Which of 9 crystals that contain silicon comes to a formation energy of -0.54 eV/atom, within 0.05 eV/atom, is found by calculating the candidates one after another with PBE+D2 in Quantum ESPRESSO.

The starting point is the volume per atom of each candidate, which earlier calculations have already supplied:

```
candidate    structure  volume per atom (Å³)
ZnSiN2             R3m                10.593
Si4Ge3C          P-43m                17.815
Si3N4           P6_3/m                10.514
Si3As4          P6_3/m                24.942
ZnSiN2            P3m1                10.591
ZrSi          P6_3/mmc                23.766
ZrSi              Pnma                17.320
ZrSi       zinc blende                27.020
Si4GeC3          P-43m                12.592
```

Earlier results for crystals that contain silicon show that those with a larger volume per atom mostly have a higher formation energy as well. This trend guides the choice among the candidates.

Starting with ZrSi (zinc blende), we find a formation energy of 0.61 eV/atom. Too high, so we move to a smaller volume per atom. The choice is Si4GeC3, whose volume per atom is 12.592 Å³, and its result is 0.17 eV/atom. The last result lies above the target, which calls for a smaller volume per atom. The candidate Si3N4, at 10.514 Å³, yields -1.20 eV/atom. Joining the last two results with a straight line points to a volume per atom near 11.515 Å³. The closest remaining candidate is ZnSiN2 (R3m), at 10.593 Å³, which yields -0.58 eV/atom. The target of -0.54 eV/atom has now been reached closely enough, and this crystal ends the search after four runs.